We look for the biaxial strain in the (0001) plane at which the density of In7As2P5 (R3m) equals 4.79 g/cm³, allowing a tolerance of 0.01 g/cm³. The answer comes from calculations with GFN1-xTB in tblite 0.8.0. Keep in mind that runs exist only for 0, +0.5, +1 and +1.5 %, so the answer must be one of these settings.

The search starts at 0 %, and the value there is 4.87 g/cm³. The value so far is too high. Since stretching a crystal usually lowers its density, the next setting to try is +1 %, which gives 4.82 g/cm³. The last two results, joined by a straight line, reach the target at about +1.60 %. Taking the nearest available setting, +1.5 %, gives 4.79 g/cm³. This is close enough to 4.79 g/cm³ to stop, after three runs in total.